The aim is to find the shear strain between [0001] and [1-100] that brings the mean nearest-neighbour distance of FeGe (P6/mmm) to 2.4237 Å, within 0.0010 Å. We answer this with PBEsol in VASP. The available settings are limited to 0, +1.2, +2.4 and +3.6 %.

Our starting point is 0 %, with a result of 2.4426 Å.

Since the first run starts from the edge of the range and gives too high a value, the search can only move one way. The run with +1.2 % follows and gives 2.4333 Å.

The last two runs define a straight line that meets the target at about +2.4 %. We therefore calculate at +2.4 %, the nearest option, which gives 2.4242 Å.

The result meets the target of 2.4237 Å within the tolerance, so the search stops after three runs.

The following table collects every run from this section, in the order of execution.

```
strain (%),mean nearest-neighbour distance (Å)
0,2.4426
1.2,2.4333
2.4,2.4242
```